### Control of uniaxial stress in AlP (wurtzite) by strain along [1-100] under uniaxial stress

The objective is a uniaxial stress of 1.29 GPa for AlP (wurtzite), to within 0.20 GPa, by adjusting the strain along [1-100] under uniaxial stress. Each run is a PBEsol calculation in the unnamed code. Calculations are available only at the following settings: -2, -1, +1 and +2 %.

The starting point is +2 %. The result there is 2.45 GPa.

With the result too high, the next setting is chosen on the side indicated by physics: more stretching needs more tensile stress. The run at +1 % returns 1.23 GPa.

This is within the tolerance of the target, and the search ends.

By interpolation between the runs, a value of exactly 1.29 GPa corresponds to about +1.05 %.